### A target mean nearest-neighbour distance among crystals that contain iron

This search covers 11 crystals that contain iron. The goal is a mean nearest-neighbour distance of 1.97 Å, within 0.03 Å. Each candidate is calculated in turn with WC in SIESTA 5.4.2. Each candidate has a known mean atomic mass. These values are listed here.

\begin{tabular}{lrr}
\hline
candidate & structure & mean atomic mass (u) \\
\hline
FeCo3 & Cu3Au type & 58.2 \\
SrFeO2 & P4/mmm & 43.9 \\
TiFe2BiO6 & R3 & 46.5 \\
Sc6FeSb2 & P-62m & 63.2 \\
FeAs2 & Pnnm & 68.6 \\
MnFeCo3Pt3 & R-3m & 109.1 \\
FeS2 & Pa-3 & 40.0 \\
MnFe2Ni8Pd & Pmmm & 61.9 \\
FeS & Pnma & 44.0 \\
FeRuS4 & P2/m & 47.5 \\
Fe3CoB4 & Pm & 33.7 \\
\hline
\end{tabular}

Candidates are chosen with one trend in mind. In earlier results for crystals that contain iron, those with a higher mean atomic mass mostly show a larger mean nearest-neighbour distance.

Candidate one is MnFeCo3Pt3. Its calculated mean nearest-neighbour distance is 2.62 Å.

This lies above the target. Next is MnFe2Ni8Pd, whose mean atomic mass is lower, at 61.9 u. Its result is 2.47 Å.

The result is above the target. The next candidate should have a lower mean atomic mass. That is Fe3CoB4, at 33.7 u, which gives 1.96 Å.

The result is within the tolerance of the target. This crystal is the answer, found after three runs.